### Determination of the biaxial strain in the (001) plane that yields a target mean nearest-neighbour distance in TiNbCu4 (F-43m)

We determine the biaxial strain in the (001) plane at which the mean nearest-neighbour distance of TiNbCu4 (F-43m) reaches 2.5142 Å to within 0.0010 Å, using LDA calculations performed with GPAW 26.7.0. The set of settings at which runs were possible comprises 0, +1, +2 and +3 % and no others.

The search starts at 0 % and returns 2.5217 Å. A result that is too high at the outermost setting leaves only one direction open. The subsequent run therefore used +2 %, for which the value was 2.5081 Å.

The straight line through the preceding two runs meets the target at roughly +1.1 %. At the nearest available setting, +1 %, the result is 2.5146 Å. This falls within the tolerance, and the search is accordingly concluded.